Screening sheets that contain hafnium by ionisation energy

Our search covers 8 sheets that contain hafnium. The target is an ionisation energy of 7.236 eV with a tolerance of 0.030 eV. Each step is one calculation with PBE0@PBE in GPAW 26.7.0. The crystal structures were relaxed beforehand with r2SCAN+D3(BJ), a different method from the one used for these values.

Earlier calculations give the band gap of each candidate. The table below lists these values.

| candidate | form | band gap (eV) |
|---|---|---|
| HfS2 | 4 layers | 2.77 |
| Hf2SeS3 | single layer | 2.50 |
| Hf2Se3S | 2 layers | 2.06 |
| Zr2Hf3SeS9 | single layer | 2.72 |
| HfS3 | 2 layers | 2.73 |
| ZrHf3Se8 | 2 layers | 1.95 |
| HfSe2 | single layer | 2.12 |
| Hf3Se5S | 2 layers | 2.14 |

In earlier results for sheets that contain hafnium, crystals with a larger band gap mostly show a higher ionisation energy. The choice of candidate follows this trend.

First in line is ZrHf3Se8. The calculated ionisation energy is 6.345 eV. We are below the target, so the next crystal should have a larger band gap. HfS2 fits, with 2.77 eV, and gives 7.246 eV. That is close enough to 7.236 eV, and the search ends with this crystal.